Mean nearest-neighbour distance of Sr4CdHgGe2 (R-3m) as a function of pressure

At which pressure does Sr4CdHgGe2 (R-3m) reach a mean nearest-neighbour distance of 3.26 Å, within 0.01 Å? This is determined by calculations with PBEsol in CP2K. The data set contains runs at 0, 1, 2 and 4 GPa and at no other settings.

Run 1: 2 GPa, result 3.31 Å. 4 GPa is chosen next. The value so far is too high, and pressure usually brings the atoms closer together. The run with 4 GPa gives 3.26 Å. With 3.26 Å at 4 GPa, the target of 3.26 Å is met after two runs.